Dependence of the transverse strain of Al3Rh (Cu3Au type) on the strain along [111] under uniaxial stress

The aim is to find the strain along [111] under uniaxial stress at which the transverse strain of Al3Rh (Cu3Au type) reaches −0.35 %, within 0.06 %. Calculations with revTPSS in VASP are used to answer this. Calculations are available only at the settings -2, -1, +1 and +2 %.

Starting at −2 %, the calculation produces 0.62 %. The value so far is too high. Since a crystal that is stretched in one direction usually shrinks across it, the next run used −1 %, which gave 0.31 %. From the last two runs, a linear estimate puts the target at roughly +1.1 %. At +1 %, the nearest setting available, the result is −0.31 %. The result falls within the tolerance, which ends the search after three runs.